# Screening crystals of space group P-62m for a prescribed Debye temperature

This search goes through 12 crystals of space group P-62m to find a Debye temperature of 267.24 K within 7.00 K. The calculations use PET-OMat-S in UPET, one candidate at a time. Earlier calculations provide the mean nearest-neighbour distance for every candidate. The following table collects these values.

```
candidate    mean nearest-neighbour distance (Å)
TiTaSi                                    2.5820
ZrHfAl2Pd2                                2.6905
Zr3Co3SiGe2                               2.5414
CrGaP                                     2.4314
ZrHfAl2Fe2                                2.5658
Ca3Ag3SbAs2                               2.9007
Pd3Pt3Si2Ge                               2.4628
Zr3Ta3NiGe2                               2.6926
Ti3Co3SiGe2                               2.4461
Ti3Pt3Si2Ge                               2.5090
TaMnSi                                    2.4610
Hf3Co3SiGe2                               2.5235
```

Earlier results for crystals of space group P-62m show that those with a larger mean nearest-neighbour distance mostly have a lower Debye temperature. This guides the choice among the candidates.

1. For Zr3Ta3NiGe2, the first candidate, the Debye temperature is 331.74 K.
2. Since the value is too high, Ca3Ag3SbAs2 is taken next for its larger mean nearest-neighbour distance of 2.9007 Å. The result is 272.88 K.

The search ends with Ca3Ag3SbAs2, whose value of 272.88 K meets the target. This required two runs.